Calculations with LDA in VASP 6.6.1 were used to determine the biaxial strain in the (0001) plane at which VW2N3 (R32) attains a density of 14.03 g/cm³, within 0.05 g/cm³. Within this study, runs can be made at -2.4, -1.2, 0, +1.2 and +2.4 % and at no other setting.

The first run, at 0 %, gives 13.53 g/cm³. At this stage the result was too low. It is known that stretching a crystal usually lowers its density, so -2.4 % was chosen next, giving 14.02 g/cm³. Since this result is within the tolerance, no further runs were needed. In total, the search took two runs.